For NaPN2 (I-42d), we vary the biaxial strain in the (001) plane until the band gap matches 7.18 eV within 0.03 eV. All runs use GLLB-SC in GPAW. Before computing these values, we optimize the structures with PBEsol. The available settings are limited to 0, +1.5, +3 and +4.5 %.

A first run at +1.5 % gives a value of 7.62 eV. The value exceeds the target. To find the direction, we run a second calculation at +4.5 %, which gives 7.19 eV. This value is within the tolerance, which ends the search.